Calculations with PBEsol in SIESTA are made for one candidate at a time, to find which of 12 films with (11-20) faces that contain carbon has an electron affinity of 2.369 eV within 0.100 eV.

The candidates are listed below together with their band gap, taken from earlier calculations.

| candidate | crystal structure | film | band gap (eV) |
|---|---|---|---|
| KNaPtC2(11-20) | – | 10 Å, Na at the surface | 0.32 |
| Si3GeSn2C4(11-20) | R3m | 3.4 Å | 0.73 |
| Si2GeSnC2(11-20) | P3m1 | 3.5 Å | 0.56 |
| RbKPtC2(11-20) | – | 10 Å, Rb at the surface | 0.79 |
| Y2SeC(11-20) | R-3m | 3.7 Å | 1.42 |
| In2CS(11-20) | P3m1 | 3.8 Å | 1.26 |
| Cs2PtC2(11-20) | P-3m1 | 11.5 Å | 1.12 |
| SiC(11-20) | wurtzite | 10.8 Å, H-capped | 2.64 |
| SnC(11-20) | wurtzite | 5.3 Å, H-capped | 3.00 |
| Si3C(11-20) | R3m | 3.4 Å | 0.61 |
| Si3Ge2C(11-20) | P3m1 | 3.6 Å | 0.52 |
| Ge7C(11-20) | P3m1 | 7.6 Å | 0.19 |

Among films with (11-20) faces that contain carbon, a smaller electron affinity is mostly seen where the band gap is larger, according to earlier results. This guides the selection. In2CS(11-20) is calculated first and yields 3.753 eV. As the value is too high, SiC(11-20) is calculated next, its band gap being larger at 2.64 eV. The result is 2.373 eV. With this result, the search is concluded. This crystal meets the target.